Calculations with r2SCAN+rVV10 in VASP search 14 crystals that contain aluminium for an effective hole mass of 0.364 mₑ, within 0.050 mₑ. One candidate is calculated at a time. The calculations used structures relaxed beforehand with PBEsol.

Earlier calculations give the minimum direct gap of each candidate. The table below lists them.

```
candidate         minimum direct gap (eV)
AlGa5Sb6 (P3m1)                      0.45
Y2Sc2AlN5 (R3m)                      1.38
ScAlGaN3 (Imm2)                      2.55
AlGa4As5 (I-4)                       1.18
ScAlN2 (R-3m)                        3.06
Sc2AlIn2N5 (R3m)                     2.03
AlIn4P5 (R3m)                        1.43
AlInP2 (P3m1)                        2.08
YAl2InN4 (P-42m)                     2.33
AlGa5N6 (P3m1)                       2.55
AlGa5P6 (P3m1)                       1.82
AlGa5As6 (P3m1)                      1.03
YAl2GaN4 (Cm)                        3.17
Al5GaN6 (P3m1)                       3.98
```

The search was guided by earlier results for crystals that contain aluminium. In these, the effective hole mass is mostly larger where the minimum direct gap is larger. The search begins with AlGa5Sb6, which gives 0.096 mₑ. The result is too low. The next crystal, AlGa4As5, has a larger minimum direct gap of 1.18 eV. It yields 0.144 mₑ. This is too low. A crystal with a larger minimum direct gap is next. This is AlGa5P6, with a minimum direct gap of 1.82 eV. It gives 0.303 mₑ. By a linear estimate, the target lies at a minimum direct gap of about 2.07 eV. The nearest candidate left is AlInP2 (2.08 eV). It gives 0.335 mₑ. The crystal meets the condition. The search took four runs.